Biaxial strain in the (001) plane as a control parameter for the density of Sr2TiNbO6 (P4/mmm)

The aim was to identify the biaxial strain in the (001) plane at which Sr2TiNbO6 (P4/mmm) has a density of 5.33 g/cm³, within 0.01 g/cm³. To this end, PET-OMat-S calculations were carried out with UPET 0.3.1. Only the settings -3, -2, -1 and 0 % could be sampled in the calculations.

The first calculation, performed at -2 %, yielded 5.40 g/cm³. The value obtained so far was too high. Since stretching a crystal usually lowers its density, the search moved to -1 %, which gave 5.33 g/cm³. The deviation from the target of 5.33 g/cm³ is smaller than the tolerance, and the search was stopped at this point.